Pressure as a control on the minimum direct gap of GeSnO4 (P321)

The task is to find the pressure at which GeSnO4 (P321) has a minimum direct gap of 2.874 eV, to within 0.005 eV. The calculations use r2SCAN in VASP 6.6.1. The choice of settings is limited to 0, 0.5, 1 and 2 GPa.

A first run at 2 GPa returns 2.825 eV. The first result, taken at an end of the range, was too low. This leaves only one direction open. Running with 0.5 GPa gives 2.898 eV. From the last two runs, a linear estimate gives roughly 0.99 GPa. The nearest setting is 1 GPa, with a result of 2.873 eV. The result lies within the tolerance, and the target of 2.874 eV is met after three runs.